We search for the biaxial strain in the (001) plane that brings the volume per atom of Si6GeC5 (Cm) to 12.215 Å³. The tolerance is 0.030 Å³. All runs use PBE in GPAW. The settings available for runs are -1.2, 0, +1.2 and +2.4 %, and no others.

The search begins with a run at 0 %, which gives 11.966 Å³. So far the result is too low. Since stretching a crystal usually gives it more volume, the next run uses +1.2 %. The result is 12.195 Å³. The tolerance is met, so the search ends. It took two runs in total.